We seek the biaxial strain in the (100) plane that brings the strain normal to the plane of FeCo2Ni (P4/mmm) to -1.3 %. The tolerance is 0.1 %. Calculations use PBEsol in VASP. Calculations are available only at -1, -0.5, +0.5 and +1 %.

The first run, at -0.5 %, gives 0.6 %. So far the value is too high. The next setting is +0.5 %, chosen because a crystal that is stretched in a plane usually gets thinner across it. It gives -0.6 %.

A straight line through the last two runs reaches the target at about +1.08 %. The nearest available setting is +1 %. It gives -1.3 %. It matches the target of -1.3 % within the tolerance. No further runs are needed.